Among 8 crystals of space group P6_222, we look for a band gap of 5.05 eV within 0.30 eV. Candidates are run one after another, with HSE06 in VASP. The relaxed structures come from PBE.

We already have the mean atomic mass for each crystal, listed below.

```
candidate  mean atomic mass (u)
SnS2                       60.9
SnSe2                      92.2
SiO2                       20.0
CO2                        14.7
SnO2                       50.2
CrSi2                      36.1
TiO2                       26.6
MoSi2                      50.7
```

In crystals of space group P6_222, a smaller band gap mostly goes with a higher mean atomic mass, according to earlier results. This guides the search.

We start with SnS2, which gives 1.80 eV. Below target. CrSi2 has a lower mean atomic mass, 36.1 u, and gives 1.40 eV. CrSi2 goes the wrong way, against the rule of thumb. The mean atomic mass alone does not decide the result. Since the result is too low, the next candidate has a lower mean atomic mass: SiO2, at 20.0 u, giving 7.25 eV. The linear estimate is a mean atomic mass of about 26.1 u. The closest remaining candidate is TiO2, at 26.6 u, which gives 4.88 eV. That matches 5.05 eV. The search ends after four runs.